The aim was a surface energy of 1.031 J/m² for TaMoO4 (Cmmm), with a tolerance of 0.008 J/m², reached by varying the thickness of a film with (100) faces. All runs were done in VASP 6.6.1 at the r2SCAN level. Runs were available for 3.5, 6.9, 10.4 and 13.9 Å, and only for these.

At 13.9 Å, the starting point, the result was 0.928 J/m².

The value from the first run was too low. That run had used an extreme setting, so all remaining settings lay on one side of it, and 6.9 Å came next, giving 1.051 J/m².

With the target between the values at 6.9 Å and 13.9 Å, the setting 10.4 Å was chosen from between them. It gave 1.031 J/m².

At 10.4 Å the value was 1.031 J/m², close enough to 1.031 J/m² to end the search.

All runs are collected in the table below, in the sequence in which they were performed.

| thickness (Å) | surface energy (J/m²) |
|---|---|
| 13.9 | 0.928 |
| 6.9 | 1.051 |
| 10.4 | 1.031 |